### Locating the biaxial strain in the (110) plane at which SnO2 (rutile) attains a given density

The biaxial strain in the (110) plane at which the density of SnO2 (rutile) attains 6.69 g/cm³, within 0.02 g/cm³, was located by means of PBEsol+D3 calculations in GPAW. Runs are available at 0, +1.2, +2.4 and +3.6 % and at no other settings.

The search started at 0 %, where the value obtained was 6.95 g/cm³. It is known that stretching a crystal usually lowers its density. With the current value too high, the search moved to +1.2 %, where the result was 6.81 g/cm³. From a linear estimate through the last two runs, the target should be reached at roughly +2.2 %. At +2.4 %, the closest accessible setting, the value was 6.68 g/cm³. With this value inside the tolerance, the search was concluded.